### Finding the strain along [0001] under uniaxial stress that gives ZnSnO3 (R-3) the effective hole mass we want

At what strain along [0001] under uniaxial stress does the effective hole mass of ZnSnO3 (R-3) reach 2.785 mₑ, to within 0.010 mₑ? In this example we answer that question with r2SCAN calculations in VASP. Only the following settings are available for the runs: -1, -0.5, 0, +0.5 and +1 %.

The first run, at +0.5 %, gives 2.599 mₑ. Since the result is too low and one point tells us nothing about the direction, we add a run at 0 %. This gives 2.662 mₑ. A straight line through the last two runs reaches the target at about -0.98 %. The nearest setting available is -1 %, which gives 2.785 mₑ. That falls within the tolerance, and the search is complete.